Here we look for the thickness of a film with (001) faces at which the density of states near the Fermi level of TiSi2 (Cmcm) equals 0.517 states/eV per atom, within 0.020 states/eV per atom, based on LDA calculations in CP2K. Before these calculations, all structures had been relaxed with PBE. Runs are available only at the following settings: 3.6, 5.4, 7.2 and 8.9 Å.

The first run, at 7.2 Å, gives 0.462 states/eV per atom. The result falls short of the target. A second run at 8.9 Å is needed to see which way to go, and it gives 0.363 states/eV per atom.

That moved away from the target. The next run therefore goes to the other side, to 5.4 Å, and gives 0.511 states/eV per atom. That is within the tolerance of the target, so the search ends after three runs in total.